We search 9 crystals of space group F-43m that contain oxygen for one with a density of 3.1 g/cm³ to within 0.1 g/cm³. Candidates are calculated one after another using PBE in SIESTA. The following table gives the mean atomic mass, which is known for all candidates.

| candidate | mean atomic mass (u) |
|---|---|
| MgZnAl4O8 | 23.26 |
| SiCO4 | 17.35 |
| KIO4 | 38.33 |
| CaTaBiO6 | 58.44 |
| KSrTiBiO6 | 47.96 |
| SnSiO4 | 35.13 |
| TiSiO4 | 23.32 |
| HfSiO4 | 45.10 |
| NaIO4 | 35.65 |

Earlier results for crystals of space group F-43m that contain oxygen show a tendency for the density to be higher when the mean atomic mass is higher. This is used to guide the selection. We start with SnSiO4, which gives 2.5 g/cm³. Because this is too low, the search moves to KIO4, a crystal with a higher mean atomic mass of 38.33 u. Its result is 2.6 g/cm³. The last two results define a straight line that reaches the target at a mean atomic mass of about 54.33 u. The nearest candidate still available is CaTaBiO6, with 58.44 u, and its result is 6.4 g/cm³. From the last two results, a linear estimate suggests a mean atomic mass of about 40.98 u. We therefore calculate HfSiO4, whose mean atomic mass of 45.10 u is the closest left, and obtain 3.2 g/cm³. This crystal is therefore the one that was sought, and the search ends after four runs.